# Screening of crystals of space group I4/mmm that contain oxygen by maximum zone-centre phonon frequency without LO shift

The aim was to find which of 11 crystals of space group I4/mmm that contain oxygen had a maximum zone-centre phonon frequency without LO shift of 600.5 cm⁻¹, within 10.0 cm⁻¹. The maximum zone-centre phonon frequency without LO shift was calculated for one candidate at a time with r2SCAN in VASP.

The candidates, with their volume per atom from earlier calculations, were as follows.

| candidate | volume per atom (Å³) |
|---|---|
| Sr2ZrO4 | 15.519 |
| La2TeO2 | 22.397 |
| P2SeO2 | 12.645 |
| Sr2MoO4 | 14.068 |
| Sr2SiO4 | 12.049 |
| Sr2TiO4 | 13.663 |
| Sr4As2O | 27.574 |
| SiPb2O4 | 12.999 |
| Cd2SiO4 | 10.510 |
| Sr2VO4 | 13.130 |
| Sr2Ti2Sb2OF2 | 19.734 |

The candidates were ordered using earlier results for crystals of space group I4/mmm that contain oxygen: in those, a larger volume per atom mostly meant a lower maximum zone-centre phonon frequency without LO shift.

1. The calculation for Sr4As2O, taken first, gave 362.8 cm⁻¹.
2. The value was below the target. A smaller volume per atom was needed, and Sr2Ti2Sb2OF2, at 19.734 Å³, gave 472.9 cm⁻¹.
3. A linear estimate from the last two results pointed to a volume per atom of about 10.648 Å³. The nearest remaining candidate was Cd2SiO4 (10.510 Å³), which gave 799.4 cm⁻¹.
4. By a straight line through the last two points, the target lay at a volume per atom of about 16.129 Å³. Among the remaining candidates Sr2ZrO4 was nearest (15.519 Å³) and gave 596.5 cm⁻¹.

That result was within the tolerance, and the search among the crystals ended with this one.